For ZnCdO2 (P4/mmm), I want the strain along [001] under uniaxial stress that puts the mean nearest-neighbour distance at 2.249 Å, within 0.001 Å. The runs use PBEsol in VASP 6.6.1. Runs were possible only at 0, +1.2, +2.4 and +3.6 %, so the answer is limited to these settings.

I start at 0 %, which gives 2.259 Å. At the extreme setting used first, the computed value is too high. The remaining settings lie on a single side, and +1.2 % is taken next. It gives 2.257 Å. The direction was right, the step too small. At +2.4 %, further on, I get 2.249 Å. With this, the search is done. The result is within the tolerance, and it took three runs.